The aim is a volume per atom of 21.601 Å³ for ScPdSb (half-Heusler), within 0.004 Å³. The share of Pd replaced by Pt required is searched for with MACE-MPA-0 in MACE. No settings other than 0, 25, 50, 75 and 100 % were considered in the runs.

The first calculation, at 75 %, results in 21.588 Å³. The value falls short of the target, but the direction of change cannot be told from a single run. A further run at 25 % gives 21.543 Å³. The target is estimated at about 89 % by a straight line through the last two points. A run at 100 %, the nearest available setting, gives 21.602 Å³. This is within the tolerance, and the search is ended.